The question is which of 13 crystals that contain sulfur has a minimum direct gap of 0.438 eV, within 0.090 eV. We calculate the minimum direct gap one candidate at a time, with r2SCAN+rVV10 in VASP 6.6.1. For the structures themselves we relied on a previous relaxation with PBEsol. The mean atomic mass is already known for each candidate, as listed below.

| candidate | structure | mean atomic mass (u) |
|---|---|---|
| SrWS4 | I4_1/a | 66.62 |
| ZnBeS2 | R3m | 34.63 |
| Cd2PbS3 | Cc | 88.03 |
| Pb4Se3S | Imma | 137.22 |
| Mg2TeS | R3m | 52.07 |
| Sc2CS | P3m1 | 33.50 |
| SnSeS | Cm | 76.58 |
| Cd4Te2SeS | Pm | 101.98 |
| AuAsP2S7 | C2 | 50.75 |
| SICl | R-3 | 64.80 |
| ZnS | P6_3mc | 48.72 |
| InAg7S4 | C2/m | 83.18 |
| Cs2S3 | Cmc2_1 | 72.40 |

For crystals that contain sulfur, earlier results suggest that where the mean atomic mass is higher, the minimum direct gap is mostly smaller. That points us toward the next candidate. We start with Mg2TeS, which gives 1.983 eV. Too high. The next candidate, Cd2PbS3, has a higher mean atomic mass of 88.03 u and gives 2.315 eV. Contrary to the rule of thumb, Cd2PbS3 took us further from the target. The mean atomic mass alone does not decide the outcome, and we carry on. We are above the target, so we move to a higher mean atomic mass and take Pb4Se3S (137.22 u). The result is 0.440 eV. This crystal satisfies the requirement, and we can stop after three runs.